### Locating the pressure at which Ti3WSi4 (Pmm2) reaches a target change in volume per atom

Calculations with r2SCAN in VASP determine at which pressure the change in volume per atom of Ti3WSi4 (Pmm2) comes to −4.538 % within 0.200 %. The available settings are limited to 2, 4, 6 and 8 GPa.

Our starting point is 2 GPa, with a result of −1.262 %. Because the first run already sits at the end of the available range and its result is too high, the search continues on the one remaining side with 6 GPa, which yields −3.570 %.

A straight line through the last two runs reaches the target at about 7.7 GPa. The nearest available setting is 8 GPa, which gives −4.630 %. The search therefore ends after three runs, since the result falls within the tolerance.

The table that follows gives each run described above, in chronological order.

```
pressure (GPa)  change in volume (%)
2                             −1.262
6                             −3.570
8                             −4.630
```